This search looks through 10 crystals that contain sulfur for an effective hole mass of 0.364 mₑ, within 0.030 mₑ. I ran PBE calculations in GPAW for one candidate after another. The geometries come from a prior relaxation with PBEsol. For each candidate, the band gap from earlier calculations is as follows.

\begin{tabular}{lr}
\hline
candidate & band gap (eV) \\
\hline
Pb4TeSe2S (P3m1) & 0.93 \\
BeHgS2 (R3m) & 0.97 \\
MgSiS3 (Cc) & 2.82 \\
SiGeS4 (I-4) & 2.33 \\
Al4SeS3 (Pm) & 1.87 \\
MnCdSeS (Cm) & 0.31 \\
ZrS2 (P2\_1/c) & 0.56 \\
Mg5HgTe3Se2S (Cm) & 1.44 \\
SiSnS4 (I-4) & 2.20 \\
ZnPbS2 (P-4m2) & 0.64 \\
\hline
\end{tabular}

Earlier results for crystals that contain sulfur link the two properties: a larger band gap mostly means a larger effective hole mass. I pick the candidate accordingly. Starting candidate: Mg5HgTe3Se2S, result 0.408 mₑ. To bring the value down, I picked BeHgS2, with a smaller band gap (0.97 eV), and got 0.373 mₑ. The calculation for BeHgS2 gave 0.373 mₑ, which meets the target of 0.364 mₑ. The search took two runs.